We determine the share of C replaced by Ge at which Sc2C (CdI2 type) attains a lattice parameter a of 3.480 Å to within 0.008 Å, using r2SCAN in the unnamed plane-wave code. Runs can be carried out only at 0, 5.56, 11.11 and 25 %, with no intermediate settings.

We start at 0 % and obtain 3.323 Å.

The opening run at the edge of the range produced a value that is too low. With one side excluded, the search continues at 11.11 %, which yields 3.384 Å.

A straight line through the last two runs reaches the target at about 28.6 %. The nearest available setting, 25 %, gives 3.481 Å.

The search is complete after three runs, since this value matches the target within the tolerance.